The aim is to find, among 11 crystals of space group P6_3/mmc, one with a net spin moment per atom of 0.29 μB, within 0.07 μB. Candidates are calculated one by one with PBE+U in VASP 6.6.1.

The table lists the volume per atom for each candidate, taken from earlier calculations.

| candidate | volume per atom (Å³) |
|---|---|
| Rb3Ni2F9 | 16.7 |
| GdZn9Ag2 | 16.6 |
| Mn4AlGaO7 | 12.4 |
| Mg2CrGaO5 | 11.3 |
| Gd10CoSn3 | 29.6 |
| Mn2GaInO5 | 13.0 |
| Eu3Ni7BC | 14.1 |
| BaSrMn2O6 | 12.7 |
| Gd3NiPt6C2 | 16.3 |
| Ba3CrIr2O9 | 13.8 |
| K3NiSi2O7 | 14.7 |

For crystals of space group P6_3/mmc, earlier results show volume per atom and net spin moment per atom mostly rising together. A larger volume per atom therefore points to a larger net spin moment per atom.

For Mn2GaInO5, the first candidate, the net spin moment per atom comes out as 0.00 μB. Below the target. Next is Ba3CrIr2O9, whose volume per atom is larger at 13.8 Å³, giving 0.00 μB. This is too low, so the next candidate has a larger volume per atom: K3NiSi2O7, at 14.7 Å³. It gives 0.23 μB. With this result, the crystal sought is found after three runs.